Here we search for the strain along [001] under uniaxial stress that brings the volume per atom of ZrTiN2 (P4/mmm) to 11.04 Å³, to within 0.01 Å³. Each trial is a calculation with MACE-MPA-0 in MACE 0.3.16. Only -1.5, -1, -0.5 and 0 % are available as settings for the runs, and any answer must be chosen from among them.

We begin with a first run at 0 %, which gives 11.13 Å³. Because the current value is too high, we need to push it the other way. Here a basic physical fact helps: stretching a crystal usually gives it more volume. Following it, we choose -1 % and obtain 11.07 Å³.

A linear estimate from the last two runs points to roughly -1.50 %. The nearest setting we can use is -1.5 %, which gives 11.04 Å³. This is close enough to 11.04 Å³ to count as a match, so no further runs are needed. In total we made three runs.